This section asks one question. What biaxial strain in the (11-20) plane gives SiC (P6_3mc) a volume per atom of 10.80 Å³, within 0.02 Å³? Runs with SevenNet-0 in SevenNet 0.13.0 settle it. Only the settings 0, +1, +2 and +3 % are available for runs.

A first run at +3 % gives 10.96 Å³.

A value that is too high calls for a change of setting. Since stretching a crystal usually gives it more volume, the change went toward +2 %. This gave 10.80 Å³.

This is within the tolerance, and the search ends.